Adjustment of biaxial strain in the (110) plane to reach a prescribed mean nearest-neighbour distance for Si5Ge (I-4m2)

Sought is the biaxial strain in the (110) plane at which Si5Ge (I-4m2) has a mean nearest-neighbour distance of 2.351 Å, within 0.001 Å. Calculations with PET-MAD-S 1.6 in UPET are used. The settings available for runs are limited to -1.5, -1, -0.5 and 0 %.

The calculation at 0 % yields 2.364 Å. It is known that stretching a crystal usually moves its atoms apart. With the current value too high, -1 % was therefore chosen next, and 2.356 Å was obtained. A linear estimate from the last two runs puts the target near -1.62 %. At -1.5 %, the closest setting available, 2.351 Å is obtained. The search ends at -1.5 %, where 2.351 Å is obtained, meeting the target of 2.351 Å after three runs.

A complete list of the runs, in chronological order, is given below.

```
strain (%)  mean nearest-neighbour distance (Å)
0                                         2.364
-1                                        2.356
-1.5                                      2.351
```